This search looks for a net spin moment per atom of 0.30 μB, within 0.03 μB, among 12 crystals that contain nickel. Each candidate is calculated in turn with LDA in CP2K. The following table lists the mean nearest-neighbour distance of every candidate from earlier calculations.

```
candidate           mean nearest-neighbour distance (Å)
Mg2NiO3 (Immm)                                    2.066
CoNiSbI (P3m1)                                    2.494
NiAs2O6 (P-31m)                                   1.862
MnNi2Si (Heusler)                                 2.408
MnNi2P (Heusler)                                  2.402
Mn2CoNiP2 (Pmn2_1)                                2.200
MnNi2Sn (Heusler)                                 2.553
CdNiO2 (R-3m)                                     2.132
CrNiO4 (Cmcm)                                     1.690
ZnNi2O4 (I4_1/a)                                  1.916
ZnCo3NiCu3 (P-6m2)                                2.438
CoNi2 (CdI2 type)                                 2.422
```

In earlier results for crystals that contain nickel, a larger mean nearest-neighbour distance usually accompanies a larger net spin moment per atom. Candidates are chosen with this in mind.

CdNiO2 is calculated first. The result is 0.49 μB.

This exceeds the target. The next candidate has a smaller mean nearest-neighbour distance. We choose ZnNi2O4, with 1.916 Å, which yields 0.28 μB.

This crystal is therefore the one sought, and the search ends.